Sought: the pressure that gives Ti2TaCu3 (P3m1) a density of 9.294 g/cm³ ± 0.040 g/cm³. Method: PBEsol. Program: VASP. Calculations are available only at 0, 5, 10 and 15 GPa.

The first run, at 0 GPa, gives 8.993 g/cm³. The result is too low. The next setting, 10 GPa, was taken on the side indicated by the fact that pressure raises the density. It gave 9.587 g/cm³. A straight line through the last two runs reaches the target at about 5.1 GPa. The nearest available setting is 5 GPa, which gives 9.304 g/cm³. This meets the target within the tolerance. No further runs were made.

All runs described above are listed below in the order in which they were carried out.

```
pressure (GPa)  density (g/cm³)
0                         8.993
10                        9.587
5                         9.304
```